The goal is an electron affinity of 4.3 eV, within 0.1 eV, and the candidates are 13 single layers. Calculations with rev-vdW-DF2 in Quantum ESPRESSO are done for one candidate at a time. For each candidate, the band gap has been calculated before. These values are collected in the table below.

```
candidate   band gap (eV)
ScSiTe3             0.575
GeSnBi4Te8          0.696
NiO2                1.340
GeSnPCl             1.123
AlIn2Se3            1.845
SnPbO2              2.433
ZnPtO2              0.698
LiH2NO3             2.544
Pb3SO6              2.757
SnSO4               4.374
PbBi2Se4            0.957
Sc2Ge2Se5           0.979
GeSnPI              1.094
```

Since earlier results for single layers mostly pair a larger band gap with a smaller electron affinity, the band gap of each candidate serves as a guide to its electron affinity. First, GeSnPCl is calculated, giving 4.6 eV. Since the value is too high, the next choice is NiO2, with a larger band gap of 1.340 eV. The result is 7.0 eV. For NiO2, the value moved away from the target rather than toward it. The band gap is therefore not all that counts, and the search goes on. Since the value is too high, the next choice is SnSO4, with a larger band gap of 4.374 eV. The result is 4.0 eV. Since the value is too low, the next choice is Pb3SO6, with a smaller band gap of 2.757 eV. The result is 3.4 eV. Against expectation, Pb3SO6 lies further from the target. The band gap alone does not decide the outcome, so the search goes on. Since the value is too low, the next choice is AlIn2Se3, with a smaller band gap of 1.845 eV. The result is 4.3 eV. This crystal meets the requirement, and the search ends here.